This section determines, by HSE06 calculations in VASP, the share of Sn replaced by Zr for which the effective hole mass of SnO2 (rutile) is 1.499 mₑ, within 0.040 mₑ. The setting can take only the values 0, 25, 50, 75 and 100 %, and no others are available for calculation.

A first calculation at 25 % gives a value of 1.571 mₑ. This value is too high, and a single run does not show which way to go. A second run is therefore made at 0 %, giving 1.396 mₑ. For 25 % the result was 1.571 mₑ, the closest obtained to the target of 1.499 mₑ. It nevertheless lies outside the tolerance, as does the result for the other neighbouring setting, and no setting between 0 % and 25 % is available. Linear interpolation between them gives about 15 %.